I ran LAK in VASP to find the biaxial strain in the (0001) plane at which GaN (wurtzite) reaches a volume per atom of 12.19 Å³. The tolerance was 0.03 Å³. At the moment the only settings I can compute are 0, +0.8, +1.6 and +2.4 %.

At 0 %, the first result is 11.78 Å³.

Right now the value is too low. Since stretching a crystal usually gives it more volume, I moved to +0.8 %. The value there is 11.93 Å³.

From the last two runs, a linear estimate gives about +2.19 %. The closest available choice is +2.4 %. The result there is 12.25 Å³.

Since the target falls between +0.8 % and +2.4 %, I tried +1.6 %. That gives 12.10 Å³.

I ran out of settings to try. The target of 12.19 Å³ is bracketed by +1.6 % and +2.4 %, which sit next to each other. Neither result is close enough. The best available is +2.4 %, at 12.25 Å³. Drawing a straight line between the two results, the target would fall at about +2.08 %.